**Screening crystals of three elements by formation energy**

The task is to find which of 15 crystals of three elements has a formation energy of -1.197 eV/atom, within 0.100 eV/atom. The formation energy is calculated for one candidate at a time, with BEEF-vdW in VASP.

Earlier calculations give the mean nearest-neighbour distance of each candidate. The table lists them.

```
candidate,structure,mean nearest-neighbour distance (Å)
Ta5Pt2W,P-4m2,2.6524
HfWN2,P-6,2.1021
NaBeAs,P6_3/mmc,2.5319
VMoGe4,Cmme,2.6763
TiWSi4,F222,2.5117
HfWSi,Pnma,2.5902
Hf3CdN4,Pm-3m,2.2987
Zr3HfO8,P1,2.0899
Hf4C3N,Pm-3m,2.3105
CoPtMo2,I4/mmm,2.6732
Y2Si2O7,C2/m,1.7549
Al2SbAs,P-6m2,2.7315
MgHf3N4,Pm-3m,2.2516
TaPt2Mo5,P-4m2,2.5814
NbPt2Mo5,P-4m2,2.5930
```

Among crystals of three elements, a larger mean nearest-neighbour distance mostly goes with a higher formation energy. Earlier results show this. The choice of candidate follows from it.

1. The first candidate is NbPt2Mo5. Its formation energy comes out at -0.136 eV/atom.
2. The result is above the target. So a crystal with a smaller mean nearest-neighbour distance comes next: Hf4C3N, at 2.3105 Å. It yields -1.232 eV/atom.

The match is found. The search ends here, after two runs.